This search asks which biaxial strain in the (0001) plane gives MnBi2Te2Se2 (R3m) a strain normal to the plane of 1.98 %, within 0.20 %. The calculations are done with rev-vdW-DF2 in VASP. Runs can be done at -2, -1, +1 and +2 %, but not at any setting in between or beyond.

Our starting point is +2 %, which gives -2.21 %.
So far the value is too low. Since a crystal that is stretched in a plane usually gets thinner across it, the next setting to try is -1 %, which gives 1.07 %.
From a straight line through the two latest results, the target should be reached at about -1.8 %. Running at -2 %, the nearest option, gives 2.11 %.
That meets the target: at -2 % the result is 2.11 %, after three runs in total.